**Setting the volume per atom of BaSrHf2O6 (P4/mmm) through the biaxial strain in the (001) plane**

The volume per atom of BaSrHf2O6 (P4/mmm) should reach 13.6 Å³, within 0.1 Å³. The biaxial strain in the (001) plane needed for this is found from PET-OMAD-S calculations in UPET. Calculations are available only at the following settings: -2, -1, 0, +1 and +2 %.

The search begins at 0 %, with a result of 14.0 Å³.

Because stretching a crystal usually gives it more volume and the value so far is too high, -2 % is the setting to try next. It gives 13.6 Å³.

With this value inside the tolerance, the search is complete after two runs.